### Which of the films with (11-20) faces that contain tellurium had the wanted electron affinity

Among 10 films with (11-20) faces that contain tellurium, one was sought with an electron affinity of 3.246 eV, within 0.030 eV. The PBE calculations, run in SIESTA 5.4.2, took one candidate at a time. The structures used here had first been relaxed with PBEsol.

Previous calculations supplied the starting point, namely the band gap of each candidate, listed here.

```
candidate             crystal structure                     film  band gap (eV)
PdTeSe(11-20)                      P3m1                    3.9 Å           0.19
Zn2HgTe2Se(11-20)                  P3m1                    6.4 Å           1.74
Pb5Te4Se(11-20)                    R-3m                    4.5 Å           1.23
Cd2Pb3Te4Se(11-20)                 R-3m                    4.4 Å           1.19
CdHg2Te3(11-20)                    P3m1                    4.6 Å           1.86
AlCuTe2(11-20)                     P3m1                    4.2 Å           1.88
Na2Li2TeSe(11-20)                   R3m                   11.8 Å           2.40
Sc2Tl5Bi3Te10(11-20)                  –  11 Å, Sc at the surface           0.48
Mn3Cd2Te5(11-20)                    R3m                    4.5 Å           0.51
MgCd3Te2S2(11-20)                   R3m                    6.5 Å           1.91
```

Earlier results for films with (11-20) faces that contain tellurium showed that those with a larger band gap mostly had a smaller electron affinity, and this guided the choice. The first candidate was Na2Li2TeSe(11-20), with an electron affinity of 2.003 eV. The result fell short, so a crystal with a smaller band gap came next. Cd2Pb3Te4Se(11-20), at 1.19 eV, gave 3.629 eV. A straight line through the last two results put the target at a band gap of about 1.48 eV. Of the remaining candidates, Pb5Te4Se(11-20) came nearest, with 1.23 eV, and it gave 3.358 eV. With the result too high, the next pick was Zn2HgTe2Se(11-20), whose band gap was larger at 1.74 eV. It gave 3.387 eV. Zn2HgTe2Se(11-20) went against the rule of thumb and moved the result away from the target. Other factors besides the band gap were at work, and the search continued. With the result too high, the next pick was AlCuTe2(11-20), whose band gap was larger at 1.88 eV. It gave 3.229 eV. This was the crystal in question, since its value lay within the tolerance of the target.